The question is which pressure brings the volume per atom of CdS (wurtzite) to 24.62 Å³, within 0.07 Å³. Calculations with PET-MAD-S 1.6 in UPET 0.3.1 answer it. The available settings are 0, 1, 2, 3 and 4 GPa. No others can be run.

Starting at 3 GPa yields 24.24 Å³. The value so far is too low. It is known that pressure lowers the volume per atom. This points to 1 GPa. The run there gave 24.95 Å³. A straight line through the last two results points to roughly 1.9 GPa. The next run uses 2 GPa, the nearest setting. It yields 24.58 Å³. This meets the target of 24.62 Å³ within the tolerance. The search stops after three runs.